## A survey of crystals that contain indium for a chosen effective hole mass

The question here is which of 8 crystals that contain indium has an effective hole mass of 2.113 mₑ, within 0.070 mₑ, with the effective hole mass calculated for one candidate at a time at the revPBE level in VASP. Before these calculations, all structures were relaxed using PBEsol. The table below lists the band gap of each candidate, taken from earlier calculations.

| candidate | structure | band gap (eV) |
|---|---|---|
| AlGaIn2O6 | R3 | 2.314 |
| AlGaInB5N8 | Pm | 2.598 |
| GaInO3 | Cm | 1.318 |
| Sc2Zn2AlInO8 | Cm | 2.131 |
| AlGaInAs3 | Pc | 0.596 |
| AlGaInAs3 | Pm | 0.514 |
| ScInSiGeO7 | P1 | 3.536 |
| Sc2GaIn2N5 | R3m | 1.061 |

For crystals that contain indium, earlier results show that the band gap and the effective hole mass mostly rise together, with a larger band gap usually coinciding with a larger effective hole mass, and the search made use of this. Beginning with AlGaInAs3 (Pc), one obtains an effective hole mass of 0.108 mₑ. Too low a result leads next to ScInSiGeO7, whose band gap of 3.536 eV is larger, and the calculation gives 2.148 mₑ. As this result meets the target within the tolerance, this crystal is the one being looked for, and the search was complete after two runs.